Which of these 10 crystals of space group C2/m has a volume per atom of 23.114 Å³, within 0.500 Å³? We'll check them one by one, using r2SCAN in VASP 6.6.1.

First, the mean atomic mass. We already have it for all of them:

```json
[
  {"candidate": "Sn4SeS3", "mean atomic mass (u)": 81.2},
  {"candidate": "Sr2PtSeO6", "mean atomic mass (u)": 54.5},
  {"candidate": "Al2GaTe3", "mean atomic mass (u)": 84.4},
  {"candidate": "LiGaSiO4", "mean atomic mass (u)": 24.1},
  {"candidate": "Nb4V2C3", "mean atomic mass (u)": 56.6},
  {"candidate": "HfSnO4", "mean atomic mass (u)": 60.2},
  {"candidate": "Pb4Te3S", "mean atomic mass (u)": 155.5},
  {"candidate": "Se", "mean atomic mass (u)": 79.0},
  {"candidate": "GaAlSb2", "mean atomic mass (u)": 85.1},
  {"candidate": "Zr3SnO8", "mean atomic mass (u)": 43.4}
]
```

Earlier results on crystals of space group C2/m tell us something. Mean atomic masses and volumes per atom mostly rise together there. A higher mean atomic mass points to a larger volume per atom. That guides the search.

Let's begin with HfSnO4. We get 13.768 Å³.

Below target. Next is GaAlSb2, whose mean atomic mass is higher, at 85.1 u. We get 23.183 Å³.

This crystal fits. The search ends here.